## Memo: band gap requirement and candidate selection among crystals of space group R3

This memo reports a search among 10 crystals of space group R3 for one with a band gap of 2.39 eV, to within 0.20 eV. Candidates are calculated one after another with PBEsol using GPAW 26.7.0. Each candidate's mean atomic mass is available beforehand, as listed here.

| candidate | mean atomic mass (u) |
|---|---|
| ScAl2GaO6 | 26.5 |
| CsCdAs3O6 | 51.5 |
| ScAl5N6 | 22.0 |
| MnFeBiSbO6 | 53.8 |
| Zn2WGeO6 | 48.3 |
| Sc2FeCoO6 | 30.1 |
| Al3Pt4Ge | 116.7 |
| Co4Si3Ge | 49.1 |
| NaLiZrMoO6 | 31.3 |
| In4AgAu3 | 144.8 |

Within crystals of space group R3, the mean atomic mass and the band gap have tended to move in opposite directions: those with a higher mean atomic mass mostly have a smaller band gap. This informs the choice.

1. A first calculation for Al3Pt4Ge returns 0.00 eV.
2. With the result too low, the search moves to MnFeBiSbO6, whose mean atomic mass is 53.8 u, a lower value. It yields 0.00 eV.
3. Too low. Moving to a lower mean atomic mass, the next candidate is ScAl5N6 (22.0 u), which gives 3.78 eV.
4. From the last two results, a linear estimate calls for a mean atomic mass of roughly 33.7 u. Next is NaLiZrMoO6, with 31.3 u, returning 2.52 eV.

The crystal meets the requirement, so no further candidates are checked. Total: four runs.